**Dependence of the density of TlClO4 (F-43m) on biaxial strain in the (110) plane, with a search for a set value**

The aim is to find the biaxial strain in the (110) plane that brings the density of TlClO4 (F-43m) to 4.184 g/cm³ within 0.005 g/cm³, using SevenNet-l3i5 calculations performed in SevenNet 0.13.0. The available runs are restricted to the settings 0, +0.75, +1.5 and +2.25 %.

A first calculation at 0 % gives 4.282 g/cm³. As the current value is too high and stretching a crystal usually lowers its density, the search moves to +1.5 %. The result there is 4.217 g/cm³.

From the last two runs, a linear estimate puts the target at approximately +2.26 %. The next run is therefore at +2.25 %, the nearest setting available, and gives 4.181 g/cm³. The value is within the tolerance of the target, so the search stops here, after three runs in total.